I wanted to find out which of 11 crystals that contain indium had a maximum zone-centre phonon frequency without LO shift of 1089 cm⁻¹, within 20 cm⁻¹. The candidates were calculated one at a time with MACE-MPA-0 in MACE.

The table below lists the mean nearest-neighbour distance of each candidate, taken from earlier calculations.

```
candidate     structure  mean nearest-neighbour distance (Å)
Zn3In2Ni3          Pmm2                               2.5569
YIn4B3N8           P3m1                               1.8524
In2CuBiSe2        I-4m2                               2.6273
In3Cu2Au4Pd3       P3m1                               2.6157
TiIn3O6              R3                               2.0759
GaInCu2O4          P2/m                               1.9193
In6PN5               Cm                               2.2122
NaIn2            I4/mmm                               3.3162
In3Ag5O4           C2/m                               2.1612
Al2InAs3          I-4m2                               2.5158
ScMnIn2Ni4         R-3m                               2.6086
```

For crystals that contain indium, earlier results had shown that a larger mean nearest-neighbour distance mostly went with a lower maximum zone-centre phonon frequency without LO shift. The next candidate was chosen with this in mind.

I started with TiIn3O6, which gave 487 cm⁻¹.

Since the result was below the target, I moved to a smaller mean nearest-neighbour distance and took YIn4B3N8 (1.8524 Å). This gave 1076 cm⁻¹.

At 1076 cm⁻¹, YIn4B3N8 was close enough to 1089 cm⁻¹, and the search was complete after two runs.